**The density of crystals that contain nickel and the search for a prescribed value**

The following question is considered: which of 9 crystals that contain nickel has a density of 9.6 g/cm³, within 0.2 g/cm³? The density is obtained with PBEsol in VASP, one candidate after another. The mean atomic mass of each candidate is already known and is listed in the table below.

```
candidate   structure  mean atomic mass (u)
MnAlNiAu         Pmmm                  84.4
AlNi3C          Pm-3m                  43.0
CoNi6IrSi8         Pm                  51.7
Al2NiAgRu        I4mm                  64.3
FeNi             Imma                  57.3
Ni3Cu3Sn2        Amm2                  75.5
NiRh          WC type                  80.8
Fe4Ni3           Immm                  57.1
TaNi2          I4/mmm                  99.4
```

For crystals that contain nickel, a higher mean atomic mass has mostly been found to go with a higher density in earlier results, and the choice of the next candidate is guided accordingly.

For the first candidate, FeNi, the calculation gives 8.8 g/cm³.

This result is too low, so a crystal with a higher mean atomic mass is taken next: Ni3Cu3Sn2, with a mean atomic mass of 75.5 u. It gives 9.6 g/cm³.

This crystal meets the target of 9.6 g/cm³ within the tolerance and is thus the one that was sought. The search required two runs.